We search 11 crystals of two elements for one with an elastic constant C11 of 372 GPa, within 10 GPa. Each candidate is calculated in turn with PET-OMat-S in UPET. For each candidate the volume per atom is already known from earlier calculations:

```
candidate,volume per atom (Å³)
MnS (rock salt),15.4
TaC (P-62m),12.3
Ta5C6 (P6_3/mcm),12.0
SnC (P6_3mc),16.4
Al3Rh (P6_3/mmc),15.6
Cu5Ru (R-3m),13.3
CeSn3 (Cu3Au type),26.3
Si5Sn3 (P3m1),25.6
CaLi2 (P6_3/mmc),27.7
ScN (rock salt),11.5
CuF (zinc blende),14.3
```

Among crystals of two elements, a larger volume per atom has in earlier results mostly gone with a lower elastic constant C11, and we use this to pick the next candidate. We start with CeSn3, which gives 83 GPa. Too low, so we pick a smaller volume per atom. For CuF, with 14.3 Å³, we get 64 GPa. With CuF, we moved away from the target, which the rule of thumb did not predict. The volume per atom alone does not decide the outcome. The search continues. We need a higher value, so we choose ScN with its smaller volume per atom of 11.5 Å³. It gives 378 GPa. So this is the crystal that matches the target of 372 GPa, and the search ends.